## Search for a target volume per atom among crystals of space group P3m1

To identify which of 16 crystals of space group P3m1 has a volume per atom of 27.46 Å³ within 0.70 Å³, we compute the volume per atom of individual candidates sequentially with PBE in the unnamed plane-wave code. For every candidate, the mean atomic mass is available beforehand and is summarized in the table.

| candidate | mean atomic mass (u) |
|---|---|
| Ga2PN | 46 |
| Ga3As2P | 65 |
| B2PN | 17 |
| SiGeSn2C4 | 48 |
| CdHgS2 | 94 |
| NbMoN2 | 54 |
| GaBP2 | 36 |
| AlGa2Sb3 | 89 |
| ScGa2N3 | 38 |
| ZnBe2Cd3Se5S | 71 |
| Al2PN | 25 |
| GaBPN | 31 |
| SiGe4Sn3 | 84 |
| TaW3CN3 | 98 |
| VSiC2 | 26 |
| KNaGe7 | 63 |

For crystals of space group P3m1, prior data suggest that the mean atomic mass and the volume per atom rise together: a higher mean atomic mass mostly coincides with a larger volume per atom. This relation is used to guide the search. Calculation of the volume per atom of GaBP2, the first candidate, gives 16.04 Å³. With the result too low, SiGe4Sn3 is selected for its higher mean atomic mass (84 u). Its calculated value is 27.87 Å³. Accordingly, this is the crystal in question, and the search ends here.